Finding the biaxial strain in the (001) plane that gives ZrHf2TiO8 (P-42m) a target volume per atom

I wanted to find the biaxial strain in the (001) plane at which ZrHf2TiO8 (P-42m) has a volume per atom of 10.601 Å³, give or take 0.030 Å³, and used PBE in VASP to get there. I can only run the calculations at -4.5, -3, -1.5 and 0 %, so the answer has to come from one of those settings.

I started at 0 % and got 10.945 Å³.

At this point the value is too high. Since stretching a crystal usually gives it more volume, I moved to -3 %, which gave 10.589 Å³.

That falls inside the tolerance, and the search took two runs in total.

Between the runs, an interpolation puts exactly 10.601 Å³ at about -2.90 %.